Finding the share of Al replaced by Ga that gives AlTe (single layer) a chosen band gap

The question is at which share of Al replaced by Ga the band gap of AlTe (single layer) reaches 2.64 eV, within 0.01 eV. We answer it with PBE0@PBE calculations in GPAW 26.7.0. All structures come from a preceding relaxation carried out with r2SCAN. The runs can only be carried out at the following settings: 0, 25, 50 and 75 %.

We begin with 0 %, which yields 2.78 eV.

The first run used a setting at one end of the available range, and its result came out too high. Only settings on one side are left to try, so the next run uses 50 %. It gives 2.64 eV.

The target is reached within the tolerance after two runs, and the search is complete.